Candidates among crystals of space group R3m with a prescribed density

Which of 12 crystals of space group R3m has a density of 8.418 g/cm³, within 0.200 g/cm³? The density is calculated for one candidate at a time, with rVV10 in the unnamed code. The candidates are listed below together with their known mean atomic mass.

```
candidate,mean atomic mass (u)
GaInSe2,86
Zr3Si4Ge4C3,51
Ge2BiSbTe5,124
CdSnTeSe,109
GaGeSbTe4,111
Si2C3,18
Sn2C3,55
GeTe,100
Ge2C3,36
TaSnPbC,130
WTeS,114
MgSiTe3,87
```

In the earlier results for crystals of space group R3m, the density was mostly higher for crystals whose mean atomic mass is higher. This trend guided the order in which candidates were examined.

1. The search begins with TaSnPbC, which gives 9.165 g/cm³.
2. A crystal with a lower mean atomic mass is required, as the last value is too high. WTeS, whose mean atomic mass is 114 u, yields 8.557 g/cm³.

The target 8.418 g/cm³ is thereby met, so this crystal was taken as the one looked for.